## Determination of the biaxial strain in the (001) plane at which CaMnF4 (I4/mcm) attains a given band gap

For CaMnF4 (I4/mcm), the band gap depends on the biaxial strain in the (001) plane. The aim is to find the setting that gives 2.107 eV within a tolerance of 0.020 eV, and PBE calculations in the unnamed code are used for this. It is assumed that runs are possible at -2.4, -1.2, 0, +1.2 and +2.4 % and at no other settings.

The first run, at 0 %, gives 2.325 eV.

A value above the target is obtained, and a second point is needed to see the trend. At −2.4 %, the result is 2.506 eV.

A straight-line estimate from the last two runs gives approximately +2.9 %. The nearest possible setting, +2.4 %, is taken, and a value of 2.111 eV results.

Since this lies within the tolerance, no further run is needed.